The pressure at which the lattice parameter b of YGa2N3 (Cm) equals 3.37 Å, to within 0.01 Å, is found by calculations in VASP with PBEsol. The calculations are restricted to the settings 0, 2.5, 5 and 7.5 GPa.

First run: 0 GPa, result 3.39 Å. The current result is too high. It is known that pressure usually shortens the lattice parameters. The search therefore moves to 5 GPa, which yields 3.35 Å. Fitting a straight line to the last two runs gives roughly 2.5 GPa. The closest setting is 2.5 GPa, where the value is 3.37 Å. The tolerance is met, so no further run is needed.